Target: maximum atomic spin moment of 6.94 μB (tolerance 0.01 μB). Candidates: 8 crystals that contain gadolinium. Method: PBE+U, VASP, one candidate per run. The table lists the volume per atom of every candidate, taken from earlier calculations.

```
candidate,structure,volume per atom (Å³)
RbGdZnF6,P2_1/m,16.43
GdGaRu6Ge5,P6mm,16.04
Gd3GaO6,Cmc2_1,14.26
Gd2W3Si4,P2_1/c,17.11
Gd3Ga7Cu4,C2/m,17.97
SrGd2Se4,I-42d,25.75
GdIn3Cu3,Pmmn,19.86
RbGdMo2O8,C2/c,14.18
```

For crystals that contain gadolinium, earlier results indicate that the maximum atomic spin moment is mostly larger where the volume per atom is larger. Candidates are selected accordingly. The first candidate is RbGdZnF6. Its maximum atomic spin moment is 6.84 μB. This is too low, so a crystal with a larger volume per atom is next: GdIn3Cu3, with 19.86 Å³. It gives 6.94 μB. The crystal sought has been found, after two runs.